We screen 11 crystals that contain calcium for an exciton binding energy of 1.24 eV, within 0.05 eV, calculating one candidate after another with HSE06+BSE in VASP 6.6.1. Before the calculations, each structure was relaxed with r2SCAN. From earlier calculations, the candidates have the following refractive indices at 589 nm with excitons.

| candidate | refractive index at 589 nm, with excitons |
|---|---|
| CaMoO4 (I4_1/a) | 2.1 |
| Ca3MgO4 (Pmmm) | 1.9 |
| CaTi2PbO6 (Pmm2) | 2.3 |
| CaF2 (Pnnm) | 1.5 |
| CaF2 (P-62m) | 1.6 |
| CaMgC4 (Cmmm) | 2.0 |
| CaF2 (rutile) | 1.5 |
| CaCl2 (Pnnm) | 1.9 |
| SrCaTi2O6 (R3) | 2.2 |
| CaCN2 (P6_3/mmc) | 1.9 |
| CaCl2 (rutile) | 1.8 |

For crystals that contain calcium, earlier results show that a higher refractive index at 589 nm with excitons mostly goes with a smaller exciton binding energy, and the choice of candidates follows this.

We start with CaF2 (P-62m), which gives 1.40 eV.

This is too high, so a crystal with a higher refractive index at 589 nm with excitons is next: CaCl2 (rutile), at 1.8. It gives 1.23 eV.

This lies within tolerance, so this crystal is the one sought.